In this exercise I search 12 crystals of space group Imm2 for a volume per atom of 17.9 Å³, within 0.4 Å³, calculating one candidate at a time with rev-vdW-DF2 in Quantum ESPRESSO. The following table gives the known mean atomic mass of every candidate.

<table>
<tr><th>candidate</th><th>mean atomic mass (u)</th></tr>
<tr><td>Mo2Te3Se</td><td>108.95</td></tr>
<tr><td>TaW3Te8</td><td>146.11</td></tr>
<tr><td>SnS</td><td>75.38</td></tr>
<tr><td>Ta2WMoSe8</td><td>106.12</td></tr>
<tr><td>B4PN3</td><td>14.53</td></tr>
<tr><td>Ge3C</td><td>57.48</td></tr>
<tr><td>SiGe3</td><td>61.49</td></tr>
<tr><td>W3MoS8</td><td>75.33</td></tr>
<tr><td>WMo3S8</td><td>60.68</td></tr>
<tr><td>Ge3C2</td><td>48.38</td></tr>
<tr><td>TaNb3S8</td><td>59.68</td></tr>
<tr><td>TaW3Se8</td><td>113.69</td></tr>
</table>

Among crystals of space group Imm2, earlier results show that a higher mean atomic mass mostly comes with a larger volume per atom. So I use the mean atomic mass to decide which candidate to try.

For SiGe3, the first candidate, I get a volume per atom of 22.3 Å³. Since the value is too high, I move to B4PN3, whose mean atomic mass is lower at 14.53 u. The result is 10.8 Å³. From a linear estimate through the last two results, I expect the target near a mean atomic mass of 43.52 u. The closest remaining candidate is Ge3C2, at 48.38 u. It yields 14.1 Å³. Too low. The next candidate should have a higher mean atomic mass, so I pick WMo3S8 (60.68 u), which gives 17.9 Å³. It matches the target of 17.9 Å³ within the tolerance, so this is the crystal I was looking for.